The goal is to find the share of Pt replaced by Pd that brings the volume per atom of Pt (fcc) to 15.507 Å³, with a tolerance of 0.020 Å³. Each run is a PBE calculation in VASP. The available runs cover 0, 25, 50, 75 and 100 %, and no other settings.

At 0 %, the first calculation gives 15.617 Å³. With 25 %, the next run gives 15.496 Å³. This is the only direction left, because the first run used the last setting at one end of the range and its value was too high. This lies within the tolerance of the target, so no further runs are needed. For exactly 15.507 Å³, interpolating between the runs gives a setting of about 22.7 %.